### Picking out one of the crystals that contain germanium by its volume per atom

We're looking among 9 crystals that contain germanium for one with a volume per atom of 25.70 Å³, give or take 0.30 Å³. Each candidate is calculated with PBEsol in the unnamed plane-wave code, one after the other. What we already know for every candidate is the mean atomic mass, listed here.

| candidate | structure | mean atomic mass (u) |
|---|---|---|
| Ge7Sn | Pmn2_1 | 78 |
| Si5GeSn2 | R3m | 56 |
| InGe2SbTe5 | Cm | 113 |
| Li4Cd2GeSnS8 | Pm | 44 |
| Ge5Sn | R32 | 80 |
| Si5GeP8 | Pm | 33 |
| Ge2BiSbTeSe4 | Cm | 102 |
| SiGe2Pb | Pmn2_1 | 95 |
| TaNb2Ge6 | C222 | 89 |

We can lean on what is known for crystals that contain germanium. There, those with a higher mean atomic mass have mostly shown a larger volume per atom, and this guides the choice.

We start with InGe2SbTe5, and its volume per atom comes out at 29.27 Å³.

We're over the target, so the next candidate should have a lower mean atomic mass. SiGe2Pb has 95 u, and it comes out at 25.80 Å³.

That is within the tolerance, so this crystal is the one we were looking for, found after two runs.